Using LDA in SIESTA 5.4.2, I calculate the band gap of 15 crystals that contain aluminium one at a time until one gives 1.225 eV within 0.200 eV. The crystal structures had been relaxed with PBE before these calculations. The mean atomic mass of each candidate is already known and is listed below.

| candidate | mean atomic mass (u) |
|---|---|
| YSc2Al3N6 (Cm) | 28.65 |
| Al4C3 (R-3m) | 20.57 |
| AlPt (P3m1) | 111.03 |
| Al4CuRu (I422) | 45.42 |
| Al3In3AsP5 (Cm) | 54.60 |
| Li2AlGaO4 (C2/m) | 21.82 |
| AlIr3 (P-3m1) | 150.91 |
| AlGa2In2As5 (R3m) | 77.07 |
| Li9Al4 (P-1) | 13.11 |
| Al3NiPtRh (P4mm) | 72.94 |
| Al2O3 (R-3c) | 20.39 |
| AlGa2SbAs2 (Cm) | 73.01 |
| Sc2Al2GaInN6 (Amm2) | 34.37 |
| Ti3Al5 (P4/mmm) | 34.81 |
| YAlGaN3 (P3m1) | 37.94 |

I chose candidates with this in mind: among crystals that contain aluminium, earlier results show that the band gap is mostly smaller where the mean atomic mass is higher.

For Li2AlGaO4, the first candidate, I get 4.438 eV.

That is too high, so I take a crystal with a higher mean atomic mass next: AlGa2In2As5, with 77.07 u. It gives 0.000 eV.

A linear estimate from the last two results points to a mean atomic mass near 61.82 u. The closest remaining candidate is Al3In3AsP5, at 54.60 u, which gives 1.195 eV.

This crystal meets the target of 1.225 eV, which ends the search.